# Target lattice parameter a of KLaCr2O6 (P4/mmm): search over the pressure

The lattice parameter a of KLaCr2O6 (P4/mmm) is to be brought to 3.811 Å, within 0.003 Å, by choosing the pressure. Calculations use r2SCAN in the unnamed code. Only the settings 0, 2, 4 and 8 GPa are available for calculation.

Starting at 0 GPa, the result is 3.864 Å. The last result was too high. The relevant physical fact is that pressure usually shortens the lattice parameters. Accordingly, 4 GPa was chosen next. This run gave 3.836 Å. The last two runs, joined by a straight line, point to about 7.6 GPa. The closest available setting, 8 GPa, gives 3.810 Å. The target is met within the tolerance. The search ends with this run.